The film height of Nb3SnSe2S6 (single layer) should reach 3.32 Å within 0.01 Å. The biaxial strain in its plane is varied to find the point. Method: MACE-MPA-0, program: MACE 0.3.16. Calculations can be done for 0, +1.5, +3 and +6 % and for no other settings.

Run 1, at +3 %: 3.26 Å. This is too low. One run does not show which way to go, so a second run is made at 0 %. It gives 3.32 Å. This lies within the tolerance. The search ends.